Among 12 crystals that contain tungsten, we want one with a formation energy of −2.68 eV/atom, accepting a deviation of up to 0.10 eV/atom. The candidates are run one by one with PBE in Quantum ESPRESSO.

For each candidate, the mean nearest-neighbour distance is known from previous calculations, as listed below.

```
candidate	mean nearest-neighbour distance (Å)
Ti3WO8 (C222)	1.9557
WMo (R-3m)	2.7233
TiIr2WO8 (Pm)	1.9554
NiW3 (Fm-3m)	2.6912
Hf2Ti3W3Si8 (Pmm2)	2.6118
WSn3O8 (Immm)	2.0338
WPb3S6 (Fm-3m)	2.6434
KW3O9 (P6mm)	2.0301
TiCo3Ni3W (Pmm2)	2.5168
Zr4WC5 (R-3m)	2.2992
Rb2WBr6 (Fm-3m)	2.8227
ReW2Mo (Ama2)	2.5847
```

A useful guide comes from earlier results for crystals that contain tungsten: where the mean nearest-neighbour distance is larger, the formation energy is mostly higher as well.

The search begins with Zr4WC5, with a formation energy of −0.73 eV/atom.

The result is above the target, which points to a crystal with a smaller mean nearest-neighbour distance. Next is Ti3WO8 (1.9557 Å), giving −2.70 eV/atom.

That matches the target of −2.68 eV/atom within the tolerance, and the search ends after two runs.